Using GPAW with LDA, we searched for the strain along [100] under uniaxial stress that brought the transverse strain of InAlN2 (Cm) to 0.93 %, within a tolerance of 0.09 %. Only the settings -3, -1.5, +1.5 and +3 % were available for the calculations.

At -1.5 %, the initial run resulted in 0.44 %. The value obtained so far was too low. Since a crystal that is stretched in one direction usually shrinks across it, the search moved to -3 %, which gave 0.87 %. The target of 0.93 % was thus met within the tolerance, and no further runs were made.